At which biaxial strain in the (100) plane does the volume per atom of Ca2SiO4 (I4/mmm) come to 11.09 Å³, within 0.01 Å³? This was determined from rigid-ion Morse calculations in LAMMPS 22 Jul 2025. Calculations can be carried out at -1, 0, +1 and +2 % only.

A first calculation was made at +2 %, giving 11.19 Å³. The value so far is too high. Since stretching a crystal usually gives it more volume, the next run uses 0 %, which gives 11.00 Å³.

A linear estimate from the last two runs puts the target at about +0.9 %. The closest setting available, +1 %, was used and gives 11.09 Å³. The result is close enough to the target of 11.09 Å³, and three runs were needed in total.